Calculations with PET-OMat-S in UPET 0.3.1 locate the biaxial strain in the (001) plane that brings the mean nearest-neighbour distance of Ni3PtGe4 (Pm) to 2.4219 Å, within 0.0010 Å. The runs are restricted to 0, +1.5, +3 and +4.5 %.

The first run, at 0 %, gives 2.3981 Å.

It is known that stretching a crystal usually moves its atoms apart. As the value obtained so far is too low, +3 % is chosen next and yields 2.4138 Å.

By a straight line through the two latest runs, the target lies at about +4.5 %, so +4.5 % is next, giving 2.4222 Å.

This is within the tolerance of the target, and the search ends.